The question addressed is which of 8 point defects in crystals that contain arsenic reaches a maximum gap near the Fermi level of 1.065 eV, within 0.030 eV. The maximum gap near the Fermi level is obtained candidate by candidate from rVV10 calculations in the unnamed plane-wave code. For each candidate, the change in volume per atom is available from earlier calculations. The values are as follows.

| candidate | crystal structure | defect | change in volume (%) |
|---|---|---|---|
| As2S3 | C2/m | 12.5% Sn | 1.866 |
| Sn2AsPCl2 | Pm | 25% S | 0.491 |
| BiSbAs2O8 | Pm | Si-doped, cell of 36 atoms | -1.921 |
| Ge2As2Te5 | P-3m1 | 12.5% Sb | 1.089 |
| As2Te3 | P-1 | Bi-doped, cell of 50 atoms | 1.019 |
| SbAs3Te6 | P2_1/m | P-doped, cell of 40 atoms | -0.277 |
| GeAs2Te4 | R-3m | 25% Bi | 3.790 |
| AsS2 | P2_1 | 2.08% Te | 0.921 |

Since earlier results for point defects in crystals that contain arsenic show a smaller maximum gap near the Fermi level mostly where the change in volume per atom is larger, the candidates are chosen with this in view.

AsS2 with 2.08% Te is calculated first. Its maximum gap near the Fermi level is 0.986 eV. As the result falls short of the target, the next candidate should have a smaller change in volume per atom. Sn2AsPCl2 with 25% S, at 0.491 %, is chosen and yields 1.055 eV. This crystal therefore meets the target of 1.065 eV, and the search concludes after two runs.